This section seeks the biaxial strain in the (100) plane at which ZnCdO2 (P-4m2) attains a strain normal to the plane of -0.58 %, to within 0.10 %, using PBE as implemented in GPAW 26.7.0. Calculations are available only at -1, -0.5, +0.5 and +1 %, so the answer can be given only in terms of these settings.

The search begins at -1 %, where the calculation yields 1.07 %.

The value obtained so far is too high, and since a crystal that is stretched in a plane usually gets thinner across it, the next run was placed at -0.5 %, which gave 0.53 %.

A linear estimate based on the last two runs puts the target near +0.53 %. Since the closest setting available is +0.5 %, the run is made there, with a result of -0.52 %.

With this value inside the tolerance, the search is complete, having taken three runs in total.